Target density of CoNi4Si10 (I4/m): search over the pressure

This search seeks the pressure for which the density of CoNi4Si10 (I4/m) equals 5.175 g/cm³ within 0.010 g/cm³. All runs are LDA calculations in VASP. Only the settings 0, 2.5, 5 and 10 GPa are available for calculation.

The search starts at 2.5 GPa, which gives 5.109 g/cm³. The last result was too low. The relevant physical fact is that pressure raises the density. Accordingly, 5 GPa was chosen next. This run gave 5.177 g/cm³. The target is met within the tolerance. The search ends with this run. Exactly 5.175 g/cm³ corresponds to about 4.93 GPa when interpolated between the runs.